Finding the right volume per atom among crystals of space group Cm

The task: among 11 crystals of space group Cm, find one whose volume per atom is 11.5 Å³, within 0.6 Å³. We run MACE-MPA-0 in MACE for one crystal at a time. Here is the mean atomic mass of each candidate. These values are already known.

```
candidate,mean atomic mass (u)
MgZnHgSe3,87.86
Ga2InN3,49.38
AlGa2InSb4,96.04
Ta5NbAs2P4,105.95
Mg2GeS2O2,31.05
Zn2SeS,60.45
NiPd2RuSi8,49.77
HfTiSi8C10,28.56
AlInP2,50.94
ZrHf2SiO8,50.36
Al2GaIn2As5,72.79
```

We can lean on earlier results for crystals of space group Cm. In those, crystals with a higher mean atomic mass mostly had a larger volume per atom. The choice follows this trend.

First up is Ta5NbAs2P4, with a volume per atom of 16.1 Å³. The result is too high. We move to a lower mean atomic mass and take MgZnHgSe3 (87.86 u). It gives 27.1 Å³. MgZnHgSe3 moved us away from the target. The mean atomic mass alone does not decide the result. The search continues. We are above the target. So we look for a lower mean atomic mass. HfTiSi8C10, at 28.56 u, gives 11.3 Å³. It meets the target within the tolerance. We have found our crystal.